Finding the biaxial strain in the (010) plane at which Si3SnO8 (Immm) has the desired mean nearest-neighbour distance

Calculations with r2SCAN+D3(BJ)-ATM, run in the unnamed plane-wave code, are used to find the biaxial strain in the (010) plane that gives Si3SnO8 (Immm) a mean nearest-neighbour distance of 1.8062 Å within 0.0030 Å. Runs can be carried out at the following settings only: -3, -1.5, 0, +1.5 and +3 %.

The first run, at +3 %, gives 1.8169 Å. The value obtained is too high. Physically, stretching a crystal usually moves its atoms apart. The search accordingly proceeds to 0 %, with a result of 1.7954 Å. A straight line through the last two runs reaches the target at about +1.5 %. The nearest setting available is +1.5 %, which gives 1.8073 Å. The target is 1.8062 Å, and this result falls within the tolerance. The search ends after three runs.